For CoSi2 (fluorite), we vary the pressure and calculate the Fermi velocity with r2SCAN in the unnamed plane-wave code until it meets 8.32 ×10⁵ m/s, within 0.02 ×10⁵ m/s. The search is limited to the settings 0, 5, 10, 15 and 20 GPa.

We start at 0 GPa and obtain 7.85 ×10⁵ m/s. The opening run at the extreme setting falls short of the target. This leaves settings on one side only, and 10 GPa comes next, with a result of 8.11 ×10⁵ m/s. From a linear estimate on the last two points, the target lies at about 18.1 GPa. The run at the nearest setting, 20 GPa, gives 8.33 ×10⁵ m/s. This value falls within the tolerance, and the search concludes.